The share of Ta replaced by Nb that gives TaGe2 (P6_222) a chosen density

The target is a density of 8.064 g/cm³ for TaGe2 (P6_222), within 0.100 g/cm³. The setting to vary is share of Ta replaced by Nb. Each run uses PBE in GPAW 26.7.0. The settings at which a calculation may be performed are restricted to 0, 33.3, 66.7 and 100 %.

The first run is at 33.3 %. It gives 10.022 g/cm³. This is too high. One run does not show which way to go. So the second run is at 0 %. It gives 11.011 g/cm³. A linear estimate from the last two runs points to about 99 %. The run at 100 % is the nearest possible. Its value is 8.040 g/cm³. The target is 8.064 g/cm³, and this is within the tolerance. We stop here.